**Which strain along [11-20] under uniaxial stress gives Si3N4 (P6_3/m) the band gap we want**

Here's the question. At what strain along [11-20] under uniaxial stress does the band gap of Si3N4 (P6_3/m) reach 4.110 eV, within 0.006 eV? We answer it with LDA calculations in Quantum ESPRESSO. Structures first, then these numbers. The structures were relaxed with r2SCAN. The choices are -2.25, -1.5, -0.75 and 0 %. Those are the only settings we can run.

At 0 %, the result is 4.150 eV. That's our starting point. Too high at the extreme setting. So we can drop that end and look only the other way. -1.5 % is next. The result is 4.069 eV. The straight line through the last two results reaches the target near -0.74 %. So next is -0.75 %, the closest we have. That gives 4.111 eV. That is inside the tolerance. We end the search after three runs.

Let's put all the runs in one table, first to last.

| strain (%) | band gap (eV) |
|---|---|
| 0 | 4.150 |
| -1.5 | 4.069 |
| -0.75 | 4.111 |